Here the question was which of 14 crystals of space group Cm reaches a minimum optical phonon frequency of 203.8 cm⁻¹, to within 4.0 cm⁻¹. The candidates were done one after another with PET-MAD-S 1.6+D3(BJ) in UPET.

We already have the bulk modulus of each candidate from previous calculations. They are:

<table>
<tr><th>candidate</th><th>bulk modulus (GPa)</th></tr>
<tr><td>In4SbAs2P</td><td>56</td></tr>
<tr><td>W4TeS7</td><td>53</td></tr>
<tr><td>WMoO4</td><td>112</td></tr>
<tr><td>Mo4TeSe4S3</td><td>43</td></tr>
<tr><td>AlGaSe3</td><td>59</td></tr>
<tr><td>Ca2Mg4Bi3Sb</td><td>37</td></tr>
<tr><td>MgZnCd4Te6</td><td>41</td></tr>
<tr><td>AlIn2AsP2</td><td>68</td></tr>
<tr><td>Tl2Pt4Bi3I3</td><td>29</td></tr>
<tr><td>TiSn3Se2S6</td><td>47</td></tr>
<tr><td>ZnCu2SiSeS3</td><td>82</td></tr>
<tr><td>Al2Ga2InP5</td><td>78</td></tr>
<tr><td>Bi2Sb2Te5Se</td><td>29</td></tr>
<tr><td>As4P3Br3</td><td>20</td></tr>
</table>

The choice is guided by earlier results for crystals of space group Cm: in those, a higher bulk modulus mostly came with a higher minimum optical phonon frequency.

The first candidate is AlIn2AsP2, and its minimum optical phonon frequency comes out at 64.8 cm⁻¹.

Too low, so the next choice is a crystal whose bulk modulus is higher. That is WMoO4, at 112 GPa, and it comes out at 204.4 cm⁻¹.

That is close enough to 203.8 cm⁻¹, so the search stops with this crystal.